Here the aim is to find, among 13 crystals that contain hafnium, one with an effective hole mass of 0.573 mₑ, within 0.030 mₑ. The calculations use r2SCAN+rVV10 in VASP and cover one candidate at a time. Before these calculations, the structures were relaxed with PBE+D3(BJ). Below, the band gap of each candidate is given. All values stem from earlier calculations.

```
candidate            band gap (eV)
Zr2Hf2SnS10 (P-3m1)            1.1
Hf2Se3S (P3m1)                 0.6
Hf2SeS3 (Cm)                   1.0
ZrHfS4 (P2/m)                  1.0
HfZnAl2O6 (P-3m1)              1.4
Hf2SeS3 (P3m1)                 0.8
ZrHf3Se2S6 (Pm)                0.9
HfSnS4 (P-3m1)                 1.2
Hf2SnS6 (C2/m)                 1.0
Hf3TeSe5 (R3)                  0.4
ZrHf3Se8 (P-3m1)               0.5
Hf2BrN2Cl (R3m)                2.3
Hf2Se3S (Cm)                   0.7
```

Earlier results for crystals that contain hafnium show that those with a larger band gap mostly have a larger effective hole mass. This guides the choice.

1. The search begins with Hf2SeS3 (P3m1), which gives 0.329 mₑ.
2. The value is too low. So the search moves to a larger band gap. The next candidate is Zr2Hf2SnS10 (1.1 eV), which gives 0.710 mₑ.
3. The result is too high. The next candidate is ZrHf3Se2S6, with a smaller band gap of 0.9 eV. It gives 0.593 mₑ.

This crystal is the one sought. The search took three runs.